**The band gap of Si7SnC8 (Pm) as a function of the shear strain between [010] and [001]**

In this section I look for the shear strain between [010] and [001] that brings the band gap of Si7SnC8 (Pm) to 1.38 eV, within 0.01 eV, with calculations done in VASP 6.6.1 at the PBEsol level. Before these calculations, the structures of the crystals had been relaxed with a different method, PBE. Only the settings 0, +2.25, +4.5 and +6.75 % were available for the runs.

At +4.5 %, the first calculation gives 1.32 eV. This value is lower than the target, and to find out which way to go a second run was made at 0 %, which gives 1.40 eV. Since the results at 0 % and +4.5 % lie on either side of the target, the next step is +2.25 %, which lies between them and gives 1.38 eV. This value is sufficiently close to the target, and so no further runs were needed.